# Finding the pressure that gives Ir (fcc) the wanted density

The density of Ir (fcc) should come to 23.41 g/cm³, within 0.05 g/cm³. I searched for the pressure that does this, using r2SCAN in VASP. The calculations can only be done at 0, 5, 10 and 20 GPa, so those are the values to pick from.

The first run, at 0 GPa, gave 22.33 g/cm³. So far the value is too low. Since pressure raises the density, the next setting should be 5 GPa. It gives 22.62 g/cm³. From the last two runs, a linear estimate gives roughly 18.6 GPa. So I ran 20 GPa, the nearest setting. That gave 23.40 g/cm³. This lies within the tolerance of the target. The search took three runs.